The mean nearest-neighbour distance of SmO (rock salt) as a function of pressure

At what pressure is the mean nearest-neighbour distance of SmO (rock salt) equal to 2.464 Å, within 0.003 Å? We settle this with SevenNet-l3i5 calculations in SevenNet 0.13.0. Only the settings 0, 3, 6 and 12 GPa can actually be computed here.

A first run at 0 GPa comes out at 2.483 Å. The current value is too high. From physics, pressure usually brings the atoms closer together, so the search moves on to 3 GPa. The result is 2.465 Å. This is within the tolerance, and no further runs are needed.